Target: density of states near the Fermi level of 1.001 states/eV per atom ± 0.020 states/eV per atom among 14 crystals of space group P4/mmm that contain platinum. Candidates are calculated one by one with rSCAN in VASP 6.6.1. Geometry relaxation was done separately, with PBEsol. Each candidate's mean atomic mass is known in advance, as follows:

```
candidate,mean atomic mass (u)
FeCoNiPt,92
ZnAgPt2,141
LiFePt2,113
LuPtSn2,152
Fe5Ni2Pt3,98
ZnCd2Pt,121
FeNiPdPt,104
Co5Ni2Pt3,100
GdPtSn2,147
Fe3Pt,91
Ga2Pt,112
FeNi6Pt,75
FeNiPt2,126
FeCuPt2,127
```

In earlier results for crystals of space group P4/mmm that contain platinum, mean atomic mass and density of states near the Fermi level mostly move in opposite directions: a higher mean atomic mass goes with a lower density of states near the Fermi level. The next candidate is chosen on that basis.

The search starts at GdPtSn2, which gives a density of states near the Fermi level of 0.510 states/eV per atom. Below target. Next is Fe3Pt, with a lower mean atomic mass of 91 u: 0.679 states/eV per atom. Too low. FeNi6Pt, whose mean atomic mass is 75 u, is lower in mean atomic mass and gives 1.010 states/eV per atom. This crystal is the one that was looked for, and the search ends.